**Selection from films that contain tin by surface energy**

Calculations with r2SCAN in VASP 6.6.1 are performed on one candidate at a time to find which of 10 films that contain tin has a surface energy of 0.209 J/m², within 0.040 J/m².

Values of the mean nearest-neighbour distance are available from earlier calculations for all candidates and are collected in the table below.

<table>
<tr><th>candidate</th><th>crystal structure</th><th>film</th><th>mean nearest-neighbour distance (Å)</th></tr>
<tr><td>Sn3TeSeS(11-20)</td><td>P3m1</td><td>6.4 Å</td><td>2.6691</td></tr>
<tr><td>Cu3Sn(100)</td><td>Pmmn</td><td>8.5 Å</td><td>2.6010</td></tr>
<tr><td>Si2GeSnC2(010)</td><td>Cm</td><td>5.1 Å</td><td>1.9773</td></tr>
<tr><td>SnO2(0001)</td><td>P3_221</td><td>8.3 Å</td><td>1.9522</td></tr>
<tr><td>SnPb4Te3S2(11-20)</td><td>R-3m</td><td>4.4 Å</td><td>2.8537</td></tr>
<tr><td>Cs2SnBr6(111)</td><td>Fm-3m</td><td>6.2 Å</td><td>2.8793</td></tr>
<tr><td>Ni3Sn4(110)</td><td>C2/m</td><td>3.8 Å</td><td>2.5285</td></tr>
<tr><td>Sn3TeSe2(11-20)</td><td>P-3m1</td><td>8.7 Å</td><td>2.7961</td></tr>
<tr><td>ZnSnAs2(110)</td><td>I-42d</td><td>8.3 Å</td><td>2.4849</td></tr>
<tr><td>CuAgAu2Sn2(100)</td><td>Immm</td><td>4.0 Å</td><td>2.6742</td></tr>
</table>

Among films that contain tin, a larger mean nearest-neighbour distance has been found in earlier results to go mostly with a lower surface energy, and the selection was guided accordingly.

The first candidate is Sn3TeSeS(11-20), for which a surface energy of 0.323 J/m² is obtained. The value is too high, and Sn3TeSe2(11-20), having a larger mean nearest-neighbour distance of 2.7961 Å, is therefore examined. It gives 0.183 J/m². This crystal meets the target within the tolerance and is thus the one being looked for.